Target: effective electron mass of 0.42 mₑ ± 0.02 mₑ among 11 crystals of three elements. Candidates are calculated one by one with PBE in the unnamed code.

The table lists the minimum direct gap of each candidate, taken from earlier calculations.

| candidate | structure | minimum direct gap (eV) |
|---|---|---|
| ScAuO2 | R-3m | 1.99 |
| InB3O6 | C2 | 3.50 |
| NaBiO2 | C2/m | 1.64 |
| Lu2Ge2O5 | P-3m1 | 1.00 |
| PbZrO3 | I4/m | 2.46 |
| GaAlAs2 | Cm | 0.83 |
| Sc3InN4 | Pm-3m | 0.75 |
| Si7GeC8 | R3m | 2.79 |
| GaInO3 | R-3 | 1.68 |
| Be3PbO4 | P-62c | 3.47 |
| ZnCd5Se6 | R3 | 0.60 |

Among crystals of three elements, a larger minimum direct gap has mostly gone with a larger effective electron mass in earlier results. The search uses this to pick candidates.

Run 1, GaAlAs2: 0.07 mₑ. Too low, so a crystal with a larger minimum direct gap is next: NaBiO2 (minimum direct gap 1.64 eV). It gives 0.51 mₑ. Too high, so a crystal with a smaller minimum direct gap is next: Lu2Ge2O5 (minimum direct gap 1.00 eV). It gives 0.42 mₑ. This crystal is the one that was looked for, and the search ends.